We want the pressure at which TlBiS2 (R-3m) has a band gap of 1.31 eV, within 0.02 eV. The calculations for this are done with PBE0@PBE in GPAW. Keep in mind that the structures were first relaxed with r2SCAN, and only then were the values calculated with another method. We can only run the calculations at the following settings: 0, 1, 2 and 4 GPa. Values in between are not available.

At 0 GPa, the first calculation gives 1.41 eV. Here is what we know so far: the first run used the end of the range, and its value is too high. The remaining settings all lie on one side of it. Trying 1 GPa next, we get 1.30 eV. This result is within the tolerance, and we are done after two runs.